## Screening crystals that contain arsenic by maximum zone-centre phonon frequency without LO shift

We search among 13 crystals that contain arsenic for one with a maximum zone-centre phonon frequency without LO shift of 306.8 cm⁻¹ within 9.0 cm⁻¹, computing one candidate at a time with PBEsol in GPAW 26.7.0.

The following table gives the bulk modulus of the candidates, as obtained in earlier calculations.

```
candidate           bulk modulus (GPa)
WSiAs (P4/nmm)                  186.29
In2AsP (I-42d)                   62.28
RbSnAs (P6_3mc)                  27.56
GaIn2SbAs2 (I-4m2)               54.90
Al2AsP (P3m1)                    79.14
Al4Sb2AsP (I-42m)                64.73
Al2GaAs3 (Imm2)                  71.88
In4SbAsP2 (Cm)                   55.23
Al4As3P (P3m1)                   75.66
In2BSbAs2 (Imm2)                 63.14
In3As2P (C222_1)                 59.71
SrSiAs2 (I-42d)                  49.16
Al2InAs3 (I-4m2)                 66.69
```

Earlier results indicate that, among crystals that contain arsenic, the maximum zone-centre phonon frequency without LO shift is mostly higher when the bulk modulus is higher. We let this guide the search. For GaIn2SbAs2, the first candidate, we obtain a maximum zone-centre phonon frequency without LO shift of 234.0 cm⁻¹. This is too low, so we take a crystal with a higher bulk modulus next: Al2AsP, whose bulk modulus is 79.14 GPa. It gives 412.8 cm⁻¹. From a linear estimate through the last two points, the target lies at a bulk modulus of about 64.77 GPa. Al4Sb2AsP, at 64.73 GPa, comes closest and returns 379.3 cm⁻¹. Too high. Next comes In4SbAsP2, with a lower bulk modulus of 55.23 GPa. We obtain 303.6 cm⁻¹. This crystal is the one the search looks for, and the search ends after four runs.